# Biaxial strain in the (001) plane required for a target c-axis phonon-limited resistivity at 300 K in TiCu (P4/nmm)

For TiCu (P4/nmm), the biaxial strain in the (001) plane that gives a c-axis phonon-limited resistivity at 300 K of 23.3 μΩ cm within 0.2 μΩ cm is determined with PBEsol, using the unnamed code. Runs are possible only at the following settings: 0, +1, +2 and +3 %.

The search is started at 0 %, where 20.0 μΩ cm is obtained. The first run was made at one end of the available settings, and its value was too low. Only settings on one side remain, so +2 % was run next. It gave 23.2 μΩ cm. With this, 23.3 μΩ cm is reached within the tolerance, and no further setting is tried.